## Screening of crystals that contain selenium for a target mean nearest-neighbour distance

Among 12 crystals that contain selenium, a crystal with a mean nearest-neighbour distance of 2.4354 Å within 0.0200 Å is sought. The mean nearest-neighbour distance is calculated for one candidate at a time, with PBE+D3(BJ) in VASP 6.6.1. Known values of mean atomic mass for all candidates are given in the following table.

```
candidate           mean atomic mass (u)
Bi4Sb4Te6Se5S (Pm)                   126
Mo2SeS3 (C2/m)                        61
TiPt2Se6 (P-3m1)                     101
Ta2TeSe3 (P3m1)                      121
TiSeS (P2_1/m)                        53
W3MoSe5S3 (Cm)                        95
Pt4Te2Se5S (P3m1)                    122
SnTeSe (Pm)                          108
Ga2Hg2Se3S (P3m1)                    101
ZrTa2PtSe8 (C2)                      107
Ti2NbSe6 (C2/m)                       74
W2Se3S (Pmc2_1)                      106
```

Earlier results for crystals that contain selenium show that those with a higher mean atomic mass mostly have a larger mean nearest-neighbour distance. For crystals that contain selenium, this is used to guide the choice. The first candidate is ZrTa2PtSe8, with a calculated mean nearest-neighbour distance of 2.5623 Å. As the last value lies above the target, TiPt2Se6, with a lower mean atomic mass of 101 u, follows. It yields 2.5335 Å. From a straight line through the two most recent points, a mean atomic mass of about 81 u is expected to meet the target. Among those left, Ti2NbSe6 (74 u) is nearest, and its result is 2.5502 Å. The value obtained for Ti2NbSe6 moved in the wrong direction, so the mean atomic mass alone does not decide the outcome. Further candidates are calculated. With the result too high, Mo2SeS3 is calculated next, as its mean atomic mass of 61 u is lower. The value obtained is 2.4190 Å. This crystal is therefore the one sought, and the search ends after four runs.